This search concerned the biaxial strain in the (001) plane needed for CeO2 (fluorite) to reach a volume per atom of 13.76 Å³, within 0.02 Å³. The volume per atom was calculated with optB88-vdW, using CP2K 2026.2. The calculations were restricted to the settings -2.4, -1.6, -0.8 and 0 %, and no other values were accessible.

The first value obtained, at -2.4 %, was 13.43 Å³.

At this stage the result was too low. It is known that stretching a crystal usually gives it more volume, so the search moved to -0.8 %. There the value was 13.75 Å³. This met the target within the tolerance, which concluded the search.